The question is which of 9 crystals of two elements has a minimum direct gap of 2.3 eV, within 0.2 eV. I calculated the minimum direct gap one candidate at a time with rSCAN in GPAW. Here are the candidates with their known mean atomic mass:

```
candidate     structure  mean atomic mass (u)
CaS           rock salt                  36.1
GeSe2             I-42d                  76.9
TlI           rock salt                 165.6
BaCl2          fluorite                  69.4
SiC         zinc blende                  20.0
MgC2             I4/mmm                  16.1
LiCl          rock salt                  21.2
InP         zinc blende                  72.9
Rb2S       antifluorite                  67.7
```

Among crystals of two elements, a higher mean atomic mass has mostly gone with a smaller minimum direct gap in earlier results. I relied on that when picking candidates.

I started with Rb2S, which gives 2.7 eV.

Since the value is too high, the next choice is GeSe2, whose mean atomic mass is higher at 76.9 u. The result is 2.2 eV.

That matches 2.3 eV, so this is the crystal I was after, found in two runs.